We look for a crystal with a density of 2.44 g/cm³, within 0.40 g/cm³, among 13 crystals of space group I4/mmm. Candidates are calculated one at a time with LDA, using ABINIT. For each candidate, the mean atomic mass is already known and is given in the following table.

| candidate | mean atomic mass (u) |
|---|---|
| Si | 28.09 |
| TaAl3 | 65.47 |
| LaC2 | 54.31 |
| NbAl3 | 43.46 |
| Ga | 69.72 |
| Hf3Ge | 152.03 |
| Sn | 118.71 |
| AlAu2 | 140.31 |
| MoGe2 | 80.40 |
| Al2Ru | 51.68 |
| MoSi2 | 50.71 |
| CaC2 | 21.37 |
| BaC2 | 53.78 |

Among crystals of space group I4/mmm, a higher mean atomic mass has mostly gone together with a higher density in earlier results, and the search uses this to choose the next candidate.

First, MoSi2 is calculated, giving 6.44 g/cm³. That is too high. A candidate with a lower mean atomic mass is needed, so Si (28.09 u) comes next and gives 2.24 g/cm³. This is the crystal the search was looking for.